**Finding a crystal with a chosen electron affinity among films that contain sulfur**

Here we search among crystals. There are 10 films that contain sulfur to choose from. We want an electron affinity of 3.42 eV (within 0.07 eV). Each calculation uses Quantum ESPRESSO with WC and covers one candidate. All structures had already been relaxed with r2SCAN. The calculations here used those structures.

Before we start, here is the band gap of each candidate, taken from earlier calculations.

| candidate | crystal structure | film | band gap (eV) |
|---|---|---|---|
| Cd2HgS3(11-20) | P3m1 | 8.3 Å | 1.2 |
| Cd2HgTe2S(010) | Imm2 | 6.7 Å | 1.0 |
| CdPb2S3(100) | Immm | 8.0 Å | 1.3 |
| SnPb4TeS4(11-20) | R3m | 4.2 Å | 1.3 |
| Pb2SeS(100) | Pmn2_1 | 8.6 Å | 1.1 |
| GaInS3(110) | C2/m | 11.0 Å | 0.2 |
| PtS(101) | P4_2/mmc | 9.0 Å | 0.3 |
| CdS(10-10) | NiAs type | 13.2 Å | 0.5 |
| ZnS(10-10) | P6_3mc | 10.9 Å | 0.9 |
| MgCdS2(11-20) | P3m1 | 8.2 Å | 2.4 |

Here a rule from films that contain sulfur helps. As the band gap goes up, the electron affinity mostly goes down in these crystals. We choose accordingly.

Our first calculation is for ZnS(10-10). It gives 4.19 eV.

Above the target, so the next candidate should have a larger band gap. CdPb2S3(100), at 1.3 eV, gives 3.40 eV.

That is our crystal. In total we made two runs.